The aim is to find the pressure at which the lattice parameter a of Ti5Te4 (I4/m) reaches 10.0341 Å, within 0.0030 Å. Calculations with PBEsol in GPAW are used to answer this. Because the runs were restricted to 0, 0.5, 1 and 1.5 GPa, intermediate settings are not considered here.

A first calculation is made at 1.5 GPa and gives 10.0119 Å.

It is known that pressure usually shortens the lattice parameters. With the current value too low, the search therefore continues at 1 GPa, where the result is 10.0329 Å. The target is reached at 1 GPa, which gives 10.0329 Å. In total, two runs were made.